# Identifying a crystal with a specified linear thermal expansion coefficient at 300 K among crystals of space group P-6m2

We sought the crystal among 12 crystals of space group P-6m2 whose linear thermal expansion coefficient at 300 K is 6.01 ×10⁻⁶/K, within 0.40 ×10⁻⁶/K. The linear thermal expansion coefficient at 300 K was calculated for one candidate at a time with PBEsol in VASP 6.6.1. For each candidate, the Debye temperature has been calculated previously. The values are collected below.

| candidate | elastic Debye temperature (K) |
|---|---|
| NiIr3 | 368.07 |
| ZrHfN2 | 574.38 |
| SiC | 1064.20 |
| NiRh3 | 425.15 |
| ZrTiN2 | 721.10 |
| Al3Rh | 348.29 |
| Al2CuIr | 391.09 |
| BaAgAs | 238.84 |
| NbVN2 | 873.66 |
| Au2SnBi | 151.44 |
| NiRu2Mo | 461.12 |
| Ta2NbN3 | 656.55 |

The search is guided by a trend seen in earlier results for crystals of space group P-6m2. In these, a higher Debye temperature is mostly accompanied by a smaller linear thermal expansion coefficient at 300 K. We started with NiIr3, which gave 7.01 ×10⁻⁶/K. The value was too high. The next candidate, NiRh3, has a higher Debye temperature of 425.15 K, and it gave 8.43 ×10⁻⁶/K. The value for NiRh3 moved away from the target, which the rule of thumb did not predict. Other factors besides the Debye temperature are involved. Since the value was above the target, we chose a crystal with a higher Debye temperature. The choice was ZrHfN2, at 574.38 K, which gave 5.77 ×10⁻⁶/K. It is therefore the crystal that was looked for. The search required three runs.